At what pressure does the mean nearest-neighbour distance of Si7Ge3C4 (R3m) reach 2.0353 Å, within 0.0020 Å? This is determined by calculations with LDA in CP2K 2026.2. The available settings are limited to 0, 1.5, 3 and 6 GPa, and no runs can be made at other values.

The search begins at 0 GPa, with a result of 2.0480 Å. The value obtained is too high. Physically, pressure usually brings the atoms closer together. The search accordingly proceeds to 1.5 GPa, with a result of 2.0388 Å.

Going further in the same direction, to 3 GPa, gives 2.0298 Å. Neither 1.5 GPa nor 3 GPa gives a result within the tolerance, although the target of 2.0353 Å lies between them and no setting exists between the two. Of these, 1.5 GPa is closer, with 2.0388 Å. By a straight line between the two results, the target would be reached at about 2.1 GPa.